### A wanted volume per atom for ThRh2 (P6_3/mmc), reached by changing the pressure

Search over pressure for ThRh2 (P6_3/mmc). Target volume per atom: 18.869 Å³ within 0.040 Å³. Each run is a PET-OMat-S calculation in UPET 0.3.1. The choice is limited to 0, 1.5, 3, 4.5 and 6 GPa. Runs at other settings are not possible.

The first run is at 0 GPa. It gives 19.281 Å³. Current value: too high. Since pressure lowers the volume per atom, the search moves toward 3 GPa. The run at 3 GPa gives 18.880 Å³. The target was 18.869 Å³. This result is within the tolerance. No further runs are needed.